Search over the biaxial strain in the (001) plane for Ti3Ta4C7 (Cm), target density 10.99 g/cm³, tolerance 0.02 g/cm³. Method PBEsol, program GPAW. The calculations can be done at -3, -2, -1 and 0 % and at no other settings.

The first calculation, at 0 %, yields 10.69 g/cm³. The value is too low. Stretching a crystal usually lowers its density, so the search moves to -2 %, which gives 10.99 g/cm³. That meets the target 10.99 g/cm³ within tolerance. Search stopped after two runs.